Search over share of Y replaced by In for Y2O3 (P2_1/m), target lattice parameter b 3.2379 Å within 0.0060 Å, using PBEsol in VASP. Only 0, 12.5, 75 and 100 % are available as settings.

The first setting, 12.5 %, gives 3.3597 Å.

Too high, and the direction is not yet known, so a second run at 100 %: 3.2392 Å. That meets the target of 3.2379 Å within tolerance after two runs. Search complete.